A volume per atom of 24.84 Å³, within 0.03 Å³, is targeted for In3CuAu2Sn6 (P3m1) by varying the biaxial strain in the (0001) plane. All runs were made in GPAW 26.7.0 with PBEsol. Calculations can be carried out at -0.8, 0, +0.8 and +1.6 % only.

Starting at 0 %, the result is 24.42 Å³.

The value so far is too low. Since stretching a crystal usually gives it more volume, the next run uses +0.8 %, which gives 24.63 Å³.

A straight line through the last two runs reaches the target at about +1.60 %. The nearest available setting is +1.6 %, which gives 24.86 Å³.

That lies within the tolerance, and no further runs were needed.